Among 9 crystals of space group R-3m, the task is to identify a crystal whose formation energy equals -0.49 eV/atom within 0.04 eV/atom. Each candidate in turn is calculated with PBE in CP2K.

The table below lists the candidates together with their mean atomic mass, which is already known.

| candidate | mean atomic mass (u) |
|---|---|
| Sn4As3 | 99.94 |
| HfTiO4 | 48.39 |
| CaPb3Se2S2 | 110.47 |
| In2PCl | 74.02 |
| ZrNbSi2 | 60.08 |
| AgAu | 152.42 |
| TiTaGe2 | 93.52 |
| Na2Li2SeO | 25.81 |
| Ti4C3N | 30.19 |

Earlier results for crystals of space group R-3m indicate that a higher mean atomic mass mostly goes together with a higher formation energy. The choice of candidates was based on this.

The first candidate is TiTaGe2, and its formation energy comes out as -0.22 eV/atom. With the result too high, In2PCl is chosen next for its lower mean atomic mass of 74.02 u. It gives -0.37 eV/atom. A linear estimate from the two most recent results places the target near a mean atomic mass of 58.42 u. Among the crystals left, ZrNbSi2, with 60.08 u, is closest and yields -0.50 eV/atom. The result agrees with the target of -0.49 eV/atom within the tolerance, and the search among the crystals ends here.